I search 11 crystals of three elements for a band gap of 2.18 eV ± 0.09 eV, calculating one candidate after another with HSEsol in VASP. I used structures that had already been relaxed with r2SCAN. The mean atomic mass is already known for each candidate, as listed below.

| candidate | mean atomic mass (u) |
|---|---|
| AlInAs2 (P3m1) | 73 |
| NaLiSe2 (P-3m1) | 47 |
| LiSbSe2 (Pmmn) | 72 |
| CuBiTe2 (R-3m) | 132 |
| TiSnO3 (I4/m) | 43 |
| ZnWO4 (P2/c) | 52 |
| Ca3BiN (Pm-3m) | 69 |
| LuVS4 (I4_1/amd) | 59 |
| Ga6AsP5 (Cm) | 54 |
| Ba2NbO4 (I4/mmm) | 62 |
| GaIn2P3 (P3m1) | 65 |

I rely on a trend from earlier results for crystals of three elements: those whose mean atomic mass is higher mostly have a band gap that is smaller.

The first candidate is ZnWO4, and its band gap comes out as 4.26 eV. Too high. I pick AlInAs2, with a higher mean atomic mass of 73 u, and get 1.26 eV. Below the target, so the next candidate should have a lower mean atomic mass. Ga6AsP5, at 54 u, gives 2.09 eV. This is the crystal I was looking for, so the search ends here.